We search for the share of Ga replaced by Al at which the lattice parameter a of GaAs (zinc blende) reaches 5.766 Å within 0.001 Å, using PBE calculations in GPAW. The available settings are limited to 0, 25, 50 and 75 %.

Our starting point is 75 %, with a result of 5.743 Å. Since the first run starts from the edge of the range and gives too low a value, the search can only move one way. The run with 25 % follows and gives 5.759 Å. The last two runs define a straight line that meets the target at about 3 %. We therefore calculate at 0 %, the nearest option, which gives 5.767 Å. This lies within the tolerance of the target, and the search ends here.